**A target minimum optical phonon frequency among crystals of three elements**

Among 13 crystals of three elements, we look for one whose minimum optical phonon frequency is 63.4 cm⁻¹, allowing 6.0 cm⁻¹. Each candidate's minimum optical phonon frequency is calculated in turn using LDA in Quantum ESPRESSO. Earlier calculations provide the bulk modulus for each of the candidates, which we collect in the table below.

| candidate | structure | bulk modulus (GPa) |
|---|---|---|
| WMoN2 | Pmm2 | 408.80 |
| BaZrO3 | cubic perovskite | 175.42 |
| PtIrSi | half-Heusler | 274.07 |
| InCuO2 | P6_3/mmc | 144.02 |
| Hf2TaC3 | P-3m1 | 297.05 |
| ZrCdO3 | R-3 | 163.63 |
| AgBiF4 | R-3m | 82.93 |
| PdPtSi | half-Heusler | 223.11 |
| TiSi4C5 | R3m | 216.55 |
| Al2InAs3 | I-4m2 | 70.40 |
| CaCN2 | R-3m | 83.98 |
| Sc3AlPb | Pm-3m | 54.13 |
| AlIn2As3 | P-3m1 | 80.98 |

Among crystals of three elements, a higher bulk modulus has mostly gone together with a higher minimum optical phonon frequency in earlier results. This trend, which we apply only within crystals of three elements, guides our choice.

We start with WMoN2 and obtain a minimum optical phonon frequency of 119.8 cm⁻¹.

That is too high, so the next candidate should have a lower bulk modulus: Hf2TaC3, with 297.05 GPa, which gives 109.8 cm⁻¹.

Since the result is above the target, we turn to a crystal with a lower bulk modulus, namely PdPtSi (223.11 GPa). It gives 187.1 cm⁻¹.

With PdPtSi, the value moved away from the target instead of towards it, which shows that the bulk modulus is not the only factor. We continue the search. Since the result is above the target, we turn to a crystal with a lower bulk modulus, namely Sc3AlPb (54.13 GPa). It gives 17.1 cm⁻¹.

A linear estimate based on the last two results gives a bulk modulus of about 100.15 GPa, and CaCN2, with 83.98 GPa, is closest among the remaining candidates. Its result is 262.7 cm⁻¹.

The linear estimate from the last two results is a bulk modulus of roughly 59.76 GPa. Among those left, Al2InAs3, at 70.40 GPa, is nearest, and its calculation gives 62.3 cm⁻¹.

This crystal satisfies the target of 63.4 cm⁻¹, which ends the search.